### Picking a crystal from the crystals of space group F222 that contain oxygen by its band gap

Question for this entry: which of the 10 crystals of space group F222 that contain oxygen reaches a band gap of 4.71 eV (within 0.20 eV)? Each candidate gets its own PBE calculation in VASP.

I collected the volume per atom of the candidates from earlier calculations:

| candidate | volume per atom (Å³) |
|---|---|
| HfSiO4 | 18.933 |
| SnSiO4 | 17.787 |
| VAlCu4O6 | 10.008 |
| TiSiO4 | 16.959 |
| Na4SeSO8 | 13.932 |
| Na4VAlO6 | 10.605 |
| ZrSiO4 | 19.255 |
| SiGeO4 | 15.348 |
| VAlAg4O6 | 12.450 |
| SiCO4 | 10.739 |

I go by a trend among crystals of space group F222 that contain oxygen: a larger volume per atom usually comes with a larger band gap.

I started with TiSiO4 and got 3.66 eV. That is too low, so next is a crystal with a larger volume per atom: HfSiO4, at 18.933 Å³. It gives 4.81 eV. Close enough to 4.71 eV. This is the one.